## Finding the biaxial strain in the (0001) plane that gives AlInAsP (R3m) a target volume per atom

We want the volume per atom of AlInAsP (R3m) to come to 24.803 Å³, give or take 0.070 Å³, and we look for the biaxial strain in the (0001) plane that does this. Each run is a PBEsol calculation in VASP 6.6.1. The available settings are -2, -1, 0, +1 and +2 %, and no others can be used for a run.

We begin with 0 %, which gives 24.080 Å³. At this point the value is too low. Recall that stretching a crystal usually gives it more volume. Following this, we move to +2 %, which gives 24.773 Å³. That is within the tolerance, and the search ends here.